The pressure at which Lu4PdGe8 (Pmm2) reaches a target volume per atom

The aim is to find the pressure that gives Lu4PdGe8 (Pmm2) a volume per atom of 18.122 Å³, to within 0.080 Å³. We run calculations with PBEsol in GPAW to find it. Only the following settings are possible for the runs: 0, 2.5, 5 and 10 GPa.

We start at 0 GPa. The result is 19.036 Å³.

It is known that pressure lowers the volume per atom. The current value is too high, so the next setting was 5 GPa. This run gave 18.101 Å³. That is close enough to the target of 18.122 Å³. The search stops here.